# Which biaxial strain in its plane brings ZrHfSe4 (single layer) to the wanted mean nearest-neighbour distance?

At which biaxial strain in its plane does the mean nearest-neighbour distance of ZrHfSe4 (single layer) come to 2.6826 Å, within 0.0009 Å? We run PBEsol calculations in Quantum ESPRESSO to find out. At present the workflow accepts just the settings 0, +0.8, +1.6 and +2.4 %.

At 0 %, the first calculation yields 2.6646 Å. The current value is too low, and stretching a crystal usually moves its atoms apart. The next run therefore uses +0.8 % and returns 2.6703 Å. A linear estimate from the last two runs puts the target near +2.53 %. We run the nearest available setting, +2.4 %, and get 2.6821 Å. With 2.6821 Å at +2.4 %, we reach the target after three runs.

The table below lists all runs described above, in the order in which we made them.

```
strain (%)  mean nearest-neighbour distance (Å)
0                                        2.6646
0.8                                      2.6703
2.4                                      2.6821
```